Our search covers 13 crystals of space group I-4m2. The target is a mean nearest-neighbour distance of 1.701 Å with a tolerance of 0.030 Å. Each step is one calculation with SevenNet-0 in SevenNet.

The table below gives the mean atomic mass of each candidate, which is known in advance.

| candidate | mean atomic mass (u) |
|---|---|
| TaAlGe2O8 | 40 |
| LaYP2O8 | 35 |
| ZrSiGeSnO8 | 37 |
| Sc3Ge2N3O4 | 32 |
| HfCoNiSi2 | 70 |
| NaAgPdH4 | 34 |
| CoNiCuRu | 71 |
| NbSbO4 | 46 |
| HfVNiSi2 | 69 |
| TaAlSi2O8 | 33 |
| Ce2SiSnO8 | 46 |
| TaAlSiGeO8 | 36 |
| ScTaO4 | 48 |

Earlier results for crystals of space group I-4m2 show that those with a higher mean atomic mass mostly have a larger mean nearest-neighbour distance. We use this to guide the choice.

The first candidate is ScTaO4, which gives 2.007 Å. That is too high, so next we pick a crystal with a lower mean atomic mass: TaAlSi2O8, at 33 u. It gives 1.693 Å. We stop at TaAlSi2O8. Its value of 1.693 Å meets the target of 1.701 Å, after two runs in total.